How the biaxial strain in the (001) plane controls the mean nearest-neighbour distance of Sr2TaRuO6 (P4/mmm)

We seek the biaxial strain in the (001) plane at which Sr2TaRuO6 (P4/mmm) has a mean nearest-neighbour distance of 2.119 Å. A deviation of 0.001 Å is accepted. The mean nearest-neighbour distance is calculated with PBEsol, using VASP. Only the settings -0.8, 0, +0.8 and +1.6 % can be computed. Values between them are not available.

We begin at 0 %. The result is 2.111 Å. The current value is too low. We recall that stretching a crystal usually moves its atoms apart. This points to +1.6 % as the next setting, and the calculation gives 2.125 Å.

On a linear estimate, the target lies at about +0.91 %. The nearest setting we can use is +0.8 %. There the value is 2.119 Å. The result is close enough to 2.119 Å. The search is complete after three runs.